### A search through point defects in crystals that contain aluminium for a wanted value of change in volume per atom

Among 13 point defects in crystals that contain aluminium, one with a change in volume per atom of 0.98 %, within 0.10 %, is to be found. Candidates are calculated one by one with GFN1-xTB in tblite.

For each candidate, the distance to the site's neighbours is available from earlier calculations, as listed here.

| candidate | crystal structure | defect | mean distance to neighbours (Å) |
|---|---|---|---|
| Al4Ga2AsP5 | Cm | Pb-doped, cell of 36 atoms | 2.736 |
| AlGa2InP4 | P-42m | Si-doped, cell of 32 atoms | 2.280 |
| Al2AsP | R3m | Zn-doped, −1.2% biaxial strain in the (0001) plane, cell of 28 atoms | 2.525 |
| AlGa2As3 | P3m1 | Si-doped, cell of 36 atoms | 2.381 |
| Al2GaAs2P | I-4m2 | 25% Se | 2.572 |
| GaAlP2 | P-4m2 | In-doped, cell of 32 atoms | 2.621 |
| AlGa2As2P | Cm | 16.7% Cd, −1% biaxial strain in the (001) plane | 2.624 |
| AlAs | zinc blende | P-doped, cell of 54 atoms | 2.578 |
| Al3Ga3As4P2 | P3m1 | 16.7% Mg | 2.531 |
| Al2GaInP4 | Pm | Sn-doped, cell of 32 atoms | 2.587 |
| Al6SbAsP4 | Cm | S-doped, cell of 36 atoms | 2.422 |
| AlGaIn3P5 | R3m | 16.7% Pb | 2.712 |
| Al3As2P | P3m1 | 16.7% Sn | 2.668 |

Among point defects in crystals that contain aluminium, a larger distance to the site's neighbours mostly goes with a larger change in volume per atom, according to earlier results. This helps us choose the next candidate.

The first candidate is AlGa2As2P with 16.7% Cd, and its change in volume per atom comes out as 1.25 %. Too high. We therefore choose Sn-doped Al2GaInP4, whose distance to the site's neighbours is smaller (2.587 Å), and find -0.79 %. Drawing a straight line through the last two points, we expect the target near a distance to the site's neighbours of 2.619 Å. The closest remaining candidate is In-doped GaAlP2, at 2.621 Å, which yields 1.04 %. This is the crystal we were looking for, so the search ends after three runs.